Calculations with PBEsol, run in VASP 6.6.1, are used to find the biaxial strain in the (001) plane at which WO3 (P2_1/c) has a strain normal to the plane of −1.437 % to within 0.400 %. Calculations are restricted to -2, -1, +1 and +2 %, with no values in between.

At −1 %, the first result is 0.568 %. +1 % is chosen next because the value is too high and a crystal that is stretched in a plane usually gets thinner across it. It gives −0.633 %. By a linear estimate the target lies at about +2.3 %. The nearest setting is +2 %, and it returns −2.430 %. No available setting gives −1.437 % within the tolerance. The neighbouring settings +1 % and +2 % bracket it, and +1 % is the closer, with −0.633 %. On a straight line between them, the target is reached at about +1.4 %.